Among 10 crystals of space group Pnnm, we look for one with a formation energy within 0.030 eV/atom of -0.688 eV/atom. Calculations with PBE in VASP are run for one candidate at a time.

For all candidates, the mean atomic mass is known in advance:

\begin{tabular}{lr}
\hline
candidate & mean atomic mass (u) \\
\hline
ScFe2Co2Ge2 & 60.0 \\
RuSb2 & 114.9 \\
CuAs2 & 71.1 \\
YFe4Ge2 & 65.4 \\
YFe2Co2Ge2 & 66.2 \\
V2MnB2 & 35.7 \\
FeMo2Ge2 & 78.6 \\
SmMn4Ge2 & 73.6 \\
P2TeO8 & 28.9 \\
NiAs2 & 69.5 \\
\hline
\end{tabular}

In crystals of space group Pnnm, as earlier results show, the formation energy is mostly higher where the mean atomic mass is higher. This points to which candidate to take.

1. Our first choice is P2TeO8, and its formation energy is -1.505 eV/atom.
2. The value falls short of the target, which points to a crystal with a higher mean atomic mass. CuAs2 has 71.1 u, and its calculation gives 0.081 eV/atom.
3. A linear estimate based on the last two results points to a mean atomic mass of about 50.6 u. We take ScFe2Co2Ge2, whose mean atomic mass of 60.0 u is closest among those left, and get -0.347 eV/atom.
4. Too high. A lower mean atomic mass should help, so the next candidate is V2MnB2, with a mean atomic mass of 35.7 u. It gives -0.678 eV/atom.

This meets the target: V2MnB2 gives -0.678 eV/atom, close enough to -0.688 eV/atom.